Finding the strain along [100] under uniaxial stress at which OsSb2 (Pnnm) reaches a target band gap

The task is set for OsSb2 (Pnnm). At which strain along [100] under uniaxial stress does its band gap come to 0.305 eV, within 0.007 eV? Calculations with PBEsol in VASP 6.6.1 are used to answer this. The runs are limited to -2, -1, 0, +1 and +2 %.

A first run at -1 % gives 0.343 eV. This result is too high. To find the direction, a second run is needed. At 0 %, it gives 0.309 eV. With this, the tolerance is met after two runs. No further runs are made.